Which biaxial strain in the (0001) plane gives LuYO3 (P3m1) a band gap of 4.22 eV, to within 0.01 eV? Runs with PBE in FLEUR settle the question. The crystal structures were relaxed with PBEsol before these calculations. Only the settings -1, 0, +1 and +2 % are available for runs.

The first run, at 0 %, gives 4.28 eV.

The value is above the target. A single run gives no direction, so you try +1 % next and get 4.22 eV.

The value is within the tolerance, and the search ends after two runs.